We sought the pressure at which the density of WSnO5 (I4mm) reaches 4.793 g/cm³, within 0.020 g/cm³, using MACE-MPA-0 calculations in MACE 0.3.16. Runs are available at 0, 2, 4 and 8 GPa and at no other settings.

A calculation at 8 GPa gives a value of 5.072 g/cm³. The value obtained so far is too high. Since pressure raises the density, the next run was made at 2 GPa, which gives 4.786 g/cm³. With the target of 4.793 g/cm³ now matched within the tolerance, the search ends after two runs.